The task: among 14 crystals that contain sodium, find one with a minimum direct gap of 2.8 eV, give or take 0.2 eV. Each candidate is calculated separately with r2SCAN, using GPAW.

Earlier calculations give the formation energy for each candidate, as listed here.

| candidate | structure | formation energy (eV/atom) |
|---|---|---|
| Rb2NaScF6 | Fm-3m | -3.5871 |
| Na3TaO8 | I-42m | -1.4893 |
| CsRbNaYCl6 | F-43m | -2.4575 |
| Na2Ti3Cl8 | R3m | -1.8463 |
| NaPCO | R3m | -0.5800 |
| NaLaHfTiO6 | F-43m | -3.3352 |
| Na3ScBr4F2 | I4/mmm | -2.3611 |
| NaLaHf2O6 | I-42m | -3.4955 |
| Na4HgP2 | R-3m | -0.4713 |
| CsNa2Bi | Heusler | -0.4696 |
| NaScF4 | R-3m | -3.8135 |
| NaMgSb | P4/nmm | -0.6593 |
| Na3VSe4 | I-43m | -1.0898 |
| Na3PN2O6 | Imm2 | -1.2064 |

To choose the next candidate, we use a trend from earlier results for crystals that contain sodium: where the formation energy is higher, the minimum direct gap is mostly smaller.

Starting with Na4HgP2, we get 1.5 eV. This is too low, so a crystal with a lower formation energy is chosen next: Na3PN2O6, with a formation energy of -1.2064 eV/atom. It gives 2.8 eV. That matches the target of 2.8 eV, so the search ends with this crystal.